The question is at which pressure the density of NbRuO4 (Cmmm) reaches 6.51 g/cm³, within 0.02 g/cm³. I answered it with PBE calculations in VASP. For reference, the setup only allows runs at 0, 5, 10 and 15 GPa.

The first run, at 0 GPa, gives 6.23 g/cm³. The current value is too low, and pressure raises the density. That makes 5 GPa the sensible next step. It gave 6.39 g/cm³. A straight-line fit to the last two runs points to about 8.8 GPa. The nearest setting is 10 GPa, with a result of 6.52 g/cm³. This one is inside the tolerance, which ends the search.